# Locating a target value of maximum zone-centre phonon frequency without LO shift among crystals that contain silicon

We sought, among 11 crystals that contain silicon, a crystal with a maximum zone-centre phonon frequency without LO shift of 509.7 cm⁻¹, within 4.0 cm⁻¹. The maximum zone-centre phonon frequency without LO shift was calculated for one candidate at a time with Tersoff in LAMMPS 22 Jul 2025. The volume per atom of each candidate, as known from earlier calculations, is listed in the table below.

```json
[
  {"candidate": "SiGe3", "structure": "P-4m2", "volume per atom (Å³)": 21.935},
  {"candidate": "Si3Ge", "structure": "P2/m", "volume per atom (Å³)": 20.642},
  {"candidate": "Si9Ge", "structure": "Cm", "volume per atom (Å³)": 20.274},
  {"candidate": "Si5Ge3", "structure": "Pmm2", "volume per atom (Å³)": 20.953},
  {"candidate": "Si5Ge", "structure": "Pmma", "volume per atom (Å³)": 20.436},
  {"candidate": "Si3Ge", "structure": "R3m", "volume per atom (Å³)": 20.641},
  {"candidate": "Si9C", "structure": "R3m", "volume per atom (Å³)": 18.011},
  {"candidate": "SiGe", "structure": "R3m", "volume per atom (Å³)": 21.274},
  {"candidate": "SiGe2", "structure": "Imm2", "volume per atom (Å³)": 21.711},
  {"candidate": "Si3Ge", "structure": "P-4m2", "volume per atom (Å³)": 20.641},
  {"candidate": "SiGe7", "structure": "P3m1", "volume per atom (Å³)": 22.278}
]
```

Previous results for crystals that contain silicon show a general tendency for the maximum zone-centre phonon frequency without LO shift to be lower when the volume per atom is larger, and candidates were chosen with this in mind. We began with Si5Ge, obtaining a maximum zone-centre phonon frequency without LO shift of 531.0 cm⁻¹. The value lies above the target. The next candidate, Si3Ge (R3m), has a larger volume per atom of 20.641 Å³ and yields 517.7 cm⁻¹. Being above the target, this result points to a larger volume per atom. Si3Ge (P2/m), with 20.642 Å³, was therefore calculated next and gives 528.6 cm⁻¹. The calculation for Si3Ge (P2/m) runs counter to the rule of thumb, indicating that factors other than the volume per atom also play a role. Since the result is too high, a candidate with a larger volume per atom was selected, namely Si5Ge3 (20.953 Å³), which gives 510.4 cm⁻¹. The search thus ends with this crystal, whose value agrees with the target of 509.7 cm⁻¹ within the tolerance.